### Control of the pressure to set the minimum direct gap of H4C9N2O (C2/m)

For H4C9N2O (C2/m), the pressure required for a minimum direct gap of 3.857 eV within 0.020 eV is located by successive DD-r2SCANH runs in VASP. The calculations used structures relaxed at the HSE06+D3 level. Calculations are available only at the following settings: 0, 0.5, 1, 1.5 and 2 GPa.

The search starts at 0 GPa, giving 3.972 eV. An extreme setting was tried first. Its result was too high, which leaves only the settings on one side of it. Of these, 0.5 GPa is run next and gives 3.845 eV. This lies within the tolerance, and the search ends.